The question is which of 11 crystals of space group P3m1 that contain nitrogen has a band gap of 0.76 eV, within 0.06 eV. We calculate the band gap with r2SCAN+rVV10 in VASP, one candidate at a time. The crystal structures were relaxed beforehand with PBEsol, a different method from the one used for these values. The following table lists the mean atomic mass of each candidate, known before the search.

```
candidate	mean atomic mass (u)
GaBAsN	42.4
Ga2AsN	57.1
GaBPN	31.4
AlGaB2N4	21.8
Al2GaInN4	36.8
TaNb2CN2	67.8
GaB3P2N2	24.0
YScInN3	48.5
Ti2NiCN2	32.4
ScGaN2	35.7
ZrNbN2	53.0
```

Earlier results for crystals of space group P3m1 that contain nitrogen show that those with a higher mean atomic mass mostly have a smaller band gap. We use this to guide the choice of candidates.

The search begins with GaBAsN, with a band gap of 0.00 eV. That is too low, so the next candidate should have a lower mean atomic mass. We chose Ti2NiCN2, whose mean atomic mass is 32.4 u, and it gives 0.00 eV. Since the value is too low, we picked GaB3P2N2, which has a lower mean atomic mass of 24.0 u. The result is 0.74 eV. This crystal meets the target within the tolerance, so no further candidates were needed after three runs.